Targeting a given ionisation energy within films with (11-20) faces

Which of 10 films with (11-20) faces reaches an ionisation energy of 5.452 eV, to within 0.040 eV? Candidates are calculated in turn with RPBE in SIESTA 5.4.2. Structural relaxation preceded these calculations and used PBEsol. Earlier calculations give the band gap of each candidate, listed in the table below.

| candidate | crystal structure | film | band gap (eV) |
|---|---|---|---|
| ZnSiN2(11-20) | R-3m | 7.1 Å | 0.4 |
| LaMg2TaO6(11-20) | R-3 | 11.1 Å | 3.9 |
| LiGaTe2(11-20) | R3m | 6.5 Å | 1.1 |
| AlIn2AsP2(11-20) | P3m1 | 8.2 Å | 1.4 |
| Mg5TeS4(11-20) | R-3m | 3.8 Å | 2.1 |
| ZnSnN2(11-20) | P3m1 | 5.1 Å | 0.3 |
| Y2AlInN4(11-20) | P3m1 | 5.4 Å | 1.0 |
| Ga4InSb5(11-20) | R3m | 8.8 Å | 0.7 |
| GeTe(11-20) | R3m | 10.4 Å | 0.5 |
| CdHgTeSe(11-20) | R3m | 4.5 Å | 1.9 |

Among films with (11-20) faces, a larger band gap mostly goes with a higher ionisation energy, according to earlier results. The search uses this trend to pick the next candidate.

The search opens with GeTe(11-20), at 4.400 eV. This is too low, so a crystal with a larger band gap is next: Mg5TeS4(11-20), with 2.1 eV. It gives 4.979 eV. Since the result falls short of the target, the next choice is LaMg2TaO6(11-20), whose band gap of 3.9 eV is larger. It yields 5.441 eV. This is the crystal that matches 5.452 eV, found after three runs.